Search over biaxial strain in its plane for a target mean nearest-neighbour distance in CdCl2 (single layer)

The search described below seeks the biaxial strain in its plane at which CdCl2 (single layer) has a mean nearest-neighbour distance of 2.673 Å, within 0.001 Å, with every run done with PBE in CP2K. Runs are available at -0.8, 0, +0.8 and +1.6 % and at no other settings, which means the setting in question can only be one of these.

At 0 %, the first value obtained is 2.677 Å.

It is known that stretching a crystal usually moves its atoms apart. With the current value too high, this pointed the search toward -0.8 %, and the run there gave 2.671 Å.

Here the search stops short of success: the target 2.673 Å lies between the results for -0.8 % and 0 %, with no setting in between, and neither result is within the tolerance. The closer one is -0.8 %, at 2.671 Å, and linear interpolation suggests about -0.53 %.